We want the biaxial strain in the (0001) plane at which Ba2CuO2F (R-3m) has a mean nearest-neighbour distance of 2.2742 Å. A deviation of up to 0.0007 Å is acceptable. The calculations use SevenNet-l3i5 in SevenNet 0.13.0. The allowed settings are -1, 0, +1 and +2 %, and no others.

At 0 %, the calculation gives 2.2652 Å. We have a value that is too low. It is known that stretching a crystal usually moves its atoms apart. That points the search toward +2 %. With +2 % we obtain 2.2741 Å. The result agrees with the target 2.2742 Å within the tolerance. We stop after two runs.